Which of the crystals of two elements has the wanted static permittivity

The task is to find, among 12 crystals of two elements, one whose static permittivity is 7.17 to within 0.50. Each candidate is calculated separately with PBE+D3(BJ) in the unnamed plane-wave code.

We begin from earlier calculations, which give the following band gap for the candidates.

| candidate | band gap (eV) |
|---|---|
| WSe2 (P6_3/mmc) | 0.869 |
| TiCl4 (C2/c) | 2.358 |
| Al2O3 (R-3) | 5.875 |
| ZrCl4 (P2/c) | 3.587 |
| ZnCl2 (R-3m) | 4.212 |
| HfS2 (CdI2 type) | 0.850 |
| BN (wurtzite) | 5.199 |
| SbI3 (R-3) | 2.006 |
| BeBr2 (Ibam) | 5.337 |
| BeI2 (Ibam) | 3.784 |
| PbF4 (I4/mmm) | 1.984 |
| AlS (P6_3mc) | 1.401 |

The choice is guided by earlier results for crystals of two elements, in which a larger band gap mostly comes with a lower static permittivity. We begin with BeBr2. Its static permittivity comes out as 4.07. The result is below the target. We therefore turn to a crystal with a smaller band gap, namely BN (5.199 eV), and obtain 6.81. This is the crystal we were looking for, so the search ends here.